Finding the pressure that gives ZrN (rock salt) the wanted Fermi velocity

Question: at which pressure does ZrN (rock salt) reach a Fermi velocity of 10.588 ×10⁵ m/s, to within 0.030 ×10⁵ m/s? The answer comes from r2SCAN calculations run in the unnamed code. Runs exist for 0, 4, 8 and 16 GPa and for no other settings.

A first calculation at 16 GPa comes out at 10.975 ×10⁵ m/s.

An extreme setting was tried first. The value there is too high. Only one direction is left open. Setting 4 GPa is run next. It yields 10.607 ×10⁵ m/s. It is within the tolerance, so the search is done after two runs.